Matching a target degree of spin polarisation near the Fermi level among crystals of four elements

Which of 8 crystals of four elements had a degree of spin polarisation near the Fermi level of 30 %, to within 2 %, was determined by calculating one candidate at a time with TPSS in VASP. Before these calculations, all structures had been relaxed using LDA. The candidates and their known values of mean atomic mass were as follows.

| candidate | mean atomic mass (u) |
|---|---|
| SrZrFe2O6 (P4/mmm) | 38.65 |
| SrFe2PbO6 (P4/mmm) | 50.25 |
| La2MnRuO6 (Fm-3m) | 52.98 |
| TiFeNiRe (P4mm) | 87.15 |
| Sr2TiMnS6 (Fm-3m) | 47.04 |
| SrHfFe2O6 (P4/mmm) | 47.38 |
| TiFeIrRe (P4mm) | 120.54 |
| Sr2TiMnSe6 (Fm-3m) | 75.19 |

Among crystals of four elements, a higher mean atomic mass had mostly gone with a lower degree of spin polarisation near the Fermi level in earlier results, and the candidates were chosen accordingly.

Sr2TiMnSe6 was calculated first and gave 27 %. A result that low called for a lower mean atomic mass. The next candidate, La2MnRuO6, with a mean atomic mass of 52.98 u, gave 30 %. The result matched the target of 30 % within the tolerance, so this crystal was the one sought.